# Finding the biaxial strain in the (001) plane that gives Ge2SiN4 (P2_1/m) the wanted band gap

For Ge2SiN4 (P2_1/m), the task is to tune the biaxial strain in the (001) plane until the band gap is 5.039 eV to within 0.020 eV. The calculations were done with PBE0@PBE in GPAW 26.7.0. For the geometries, I used structures that had already been relaxed with PBEsol, a different method. For reference, the setup only allows runs at -1.5, -0.75, 0, +0.75 and +1.5 %.

Starting at 0 %, the result is 5.200 eV. The value is above the target, but a single run doesn't show the direction. A second run at -0.75 % gives 5.288 eV. The linear estimate from the last two runs is about +1.37 %. I used the nearest available setting, +1.5 %, and got 4.924 eV. Drawing a straight line through the last two results puts the target at roughly +0.79 %. The closest available setting, +0.75 %, gives 5.052 eV. That's within the tolerance, so the search is done.